## Finding the share of Si replaced by Se that gives SiO2 (rutile) the wanted distance to the site's neighbours

At which share of Si replaced by Se does the distance to the site's neighbours of SiO2 (rutile) come to 1.9579 Å, within 0.0020 Å? Calculations with r2SCAN in the unnamed plane-wave code answer this. The settings that can be run are 0, 6.25, 12.5 and 25 %, and nothing in between.

A first calculation at 0 % yields 1.7773 Å.

Since the starting setting was an extreme one and its result came out too low, the search can only move in one direction. Trying 12.5 % gives 1.9615 Å.

The runs at 0 % and 12.5 % bracket the target. Between them, at 6.25 %, the result is 1.9566 Å.

The target of 1.9579 Å is now met within the tolerance, and the search is complete.